**Finding the pressure that gives GaBN2 (P-6m2) a target effective electron mass**

We want the effective electron mass of GaBN2 (P-6m2) to come to 0.544 mₑ, give or take 0.020 mₑ, and we look for the pressure that does this. Each run is an HSE06+D3 calculation in VASP 6.6.1. Only 0, 1, 2, 3 and 4 GPa can be chosen as settings for a run.

We start at 0 GPa and obtain 0.810 mₑ. The first run used a setting at one end of the range, and its value came out too high. That leaves only settings on one side, so the next run uses 2 GPa, which gives 0.603 mₑ. A linear estimate from the last two runs puts the target near 2.6 GPa. We run at 3 GPa, the closest available setting, and get 0.548 mₑ. With this, we are within the tolerance of the target, and no further runs are needed.

The following table summarises the runs discussed so far, from first to last.

```json
[
  {"pressure (GPa)": 0, "electron mass (mₑ)": 0.810},
  {"pressure (GPa)": 2, "electron mass (mₑ)": 0.603},
  {"pressure (GPa)": 3, "electron mass (mₑ)": 0.548}
]
```